Which of 12 films with (001) faces has an ionisation energy of 4.1 eV, within 0.2 eV? We calculate the ionisation energy one candidate at a time with PBEsol in VASP 6.6.1. The table below lists the band gap of each candidate from earlier calculations.

| candidate | crystal structure | film | band gap (eV) |
|---|---|---|---|
| Li2TiF6(001) | P4_2/mnm | 8.9 Å | 4.675 |
| BiAsO4(001) | I4_1/a | 11.6 Å | 2.552 |
| MgWO4(001) | P2/c | 7.4 Å | 2.793 |
| NaVO3(001) | C2/c | 8.3 Å | 2.959 |
| PbS(001) | rock salt | 14.6 Å | 0.651 |
| LiAlO2(001) | P4_12_12 | 11.0 Å | 3.838 |
| Sn(001) | diamond | 8.2 Å, H-capped | 0.928 |
| AlGaS3(001) | C2/m | 20.3 Å | 1.235 |
| C(001) | Ia-3 | 8.9 Å, H-capped | 2.502 |
| NaReO4(001) | I4_1/a | 8.7 Å | 3.501 |
| HfTiO4(001) | P2_1 | 15.2 Å | 2.479 |
| CsAgCl2(001) | – | 14 Å, Ag at the surface | 2.142 |

Earlier results for films with (001) faces show that those with a larger band gap mostly have a higher ionisation energy. We use this to guide the choice.

We begin with NaVO3(001) and obtain an ionisation energy of 6.9 eV. The result is too high. Next comes Sn(001), whose band gap is smaller at 0.928 eV, and it yields 5.0 eV. Too high, so we pick PbS(001), with a smaller band gap of 0.651 eV, and get 4.3 eV. That makes this crystal the one we want, and we stop here.